**Target lattice parameter a search across crystals of space group P31m that contain nitrogen**

Which of 10 crystals of space group P31m that contain nitrogen reaches a lattice parameter a of 5.6459 Å, within 0.0700 Å? We compute candidates one by one using MACE-MPA-0 in MACE 0.3.16.

The table below gives the mean atomic mass, known in advance, for each candidate.

| candidate | mean atomic mass (u) |
|---|---|
| ScGa3In2N6 | 47.32 |
| Al2Ga3SbAs3N3 | 54.31 |
| Al3B3SbP2N3 | 28.26 |
| Sc3Al3GaB5N12 | 21.15 |
| Ga6As3P2N | 59.92 |
| Al6As3P2N | 38.55 |
| AlGa5N6 | 38.30 |
| In6P5N | 71.48 |
| Hf3WMo2C3N3 | 82.44 |
| In6As3P2N | 82.47 |

Within crystals of space group P31m that contain nitrogen, earlier results show that a higher mean atomic mass mostly means a larger lattice parameter a. The search relies on this rule for these crystals only. Al6As3P2N goes first, with a lattice parameter a of 6.5594 Å. Too high. We pick Sc3Al3GaB5N12 with a lower mean atomic mass of 21.15 u and obtain 5.1736 Å. We fit a straight line to the last two results and find a mean atomic mass of about 27.08 u. Among the rest, Al3B3SbP2N3 (28.26 u) is nearest. It gives 5.6532 Å. This is the crystal we want, and the search ends.